Search over share of Zn replaced by Mg for the volume per atom of ZnO (rock salt)

At which share of Zn replaced by Mg does the volume per atom of ZnO (rock salt) reach 9.658 Å³, within 0.010 Å³? Calculations with PBEsol in GPAW 26.7.0 answer this. Runs are available only at 0, 12.5, 62.5, 75 and 100 %.

Starting at 62.5 % gives a value of 9.510 Å³.

The value is below the target. To find the direction, a second run is made at 75 %, giving 9.471 Å³.

By a straight line through the two latest values, the target lies at about 15 %. At 12.5 %, the nearest setting, the result is 9.663 Å³.

This lies within the tolerance of the target, so the search ends.